Density as a selection criterion for crystals of space group P2_1/m

A density of 15.2 g/cm³, within 0.4 g/cm³, is the target of this search among 12 crystals of space group P2_1/m. For each candidate, the density is obtained from a separate r2SCAN calculation in VASP.

Before the search, the mean atomic mass of each candidate is already available, as shown in the following table.

```
candidate,mean atomic mass (u)
Sc3AlN4,27.23
Pt6Si5,119.17
CoNiB2,34.81
KClO3,24.51
TiMoS3,48.00
In6Se7,95.52
GeSn2N4,52.30
Cu2PdSn,88.06
SrSO3,33.54
LaCN2Cl,42.88
TiTaNb2Re4,144.93
SiGe2P4,42.46
```

Among crystals of space group P2_1/m, earlier results show that the density is mostly higher where the mean atomic mass is higher. The candidates are chosen with this in mind. The first candidate is KClO3, for which a density of 2.4 g/cm³ is obtained. The last result falls short of the target. A candidate with a higher mean atomic mass is therefore calculated: TiTaNb2Re4 (144.93 u), which yields 15.2 g/cm³. The search ends here, since this crystal reaches the target of 15.2 g/cm³ within the tolerance after two runs.